The task is to find, among 13 films with (11-20) faces, a crystal with an electron affinity of 4.016 eV, within 0.050 eV. We calculate the electron affinity for one candidate after another, with PBE+D3(BJ) in CP2K. We take the crystal structures as relaxed earlier with PBE. From earlier calculations, the band gap of each candidate is already known. The values are listed below.

```
candidate           crystal structure   film  band gap (eV)
SiPbC2(11-20)                    P3m1  3.4 Å          0.826
AlSb(11-20)                  wurtzite  4.4 Å          1.540
ZnCdSe2(11-20)                   P3m1  8.4 Å          1.731
Ga2SbAs(11-20)                    R3m  6.4 Å          0.170
Ga2AsN(11-20)                    P3m1  3.6 Å          2.049
Al4GaP5(11-20)                    R3m  5.8 Å          0.477
Al3In2As3P2(11-20)                R3m  8.2 Å          1.310
GaAlAs2(11-20)                    R3m  8.1 Å          1.116
CuInS2(11-20)                    P3m1  5.9 Å          0.445
In2AsP(11-20)                     R3m  6.4 Å          0.629
GaInSbAs(11-20)                   R3m  8.8 Å          0.744
AlIn2As3(11-20)                  P3m1  4.3 Å          1.728
ZnCd2S3(11-20)                   P3m1  4.1 Å          2.312
```

Earlier results for films with (11-20) faces show that those with a larger band gap mostly have a smaller electron affinity. We use this to guide the choice of candidates.

1. Our starting candidate is ZnCd2S3(11-20). Its electron affinity turns out to be 3.774 eV.
2. The result is below the target. We therefore choose a candidate with a smaller band gap, namely Ga2AsN(11-20) at 2.049 eV, and obtain 3.222 eV.
3. With Ga2AsN(11-20), the value moved away from the target rather than towards it. The band gap alone does not settle the question, so the search continues. We are below the target, and a crystal with a smaller band gap comes next: GaAlAs2(11-20), at 1.116 eV. Its result is 4.037 eV.

Since this falls within the tolerance, this crystal is the answer, found after three runs.